Task: find which of 16 crystals that contain germanium had a minimum direct gap of 2.742 eV, within 0.200 eV. The minimum direct gap was calculated with PBEsol in GPAW 26.7.0, one candidate at a time.

Known beforehand, the mean atomic mass of each candidate is listed below.

```
candidate   structure  mean atomic mass (u)
Hf3Ge3N8           C2                  61.8
Cd2GeO4         I-42d                  51.6
GeCO4              Cc                  24.8
ZrHfGe2O6        Pmm2                  51.1
Zr2SiGe3N8         Cm                  38.6
MgCdGe2O6      Pmn2_1                  37.8
SrCaGe           Pnma                  66.8
Hf2SiGeO8        P2/m                  48.8
Ge3N4           Fd-3m                  39.1
SiGeO4           P6_3                  27.5
GeSnSeS           R3m                  75.6
Si9Ge             I-4                  32.5
CaGe2O5          C2/c                  33.2
Mg3In2GeO8         Cm                  35.9
GeSn2Te2Se       P3m1                 107.4
Ge3C5           P-43m                  34.7
```

The next candidate was chosen using earlier results for crystals that contain germanium, in which a higher mean atomic mass mostly came with a smaller minimum direct gap.

The search began with Ge3N4. Result: 2.125 eV.

To bring the value up toward the target, a lower mean atomic mass was tried: SiGeO4, at 27.5 u, which gave 4.236 eV.

From a straight line through the last two points, the target lay at a mean atomic mass of about 35.7 u. Mg3In2GeO8, at 35.9 u, was the closest match left, and it gave 1.967 eV.

A straight line through the last two results put the target at a mean atomic mass of about 33.0 u. Of those left, CaGe2O5 came nearest (33.2 u) and gave 2.720 eV.

The value fell within the tolerance, so the search ended with this crystal.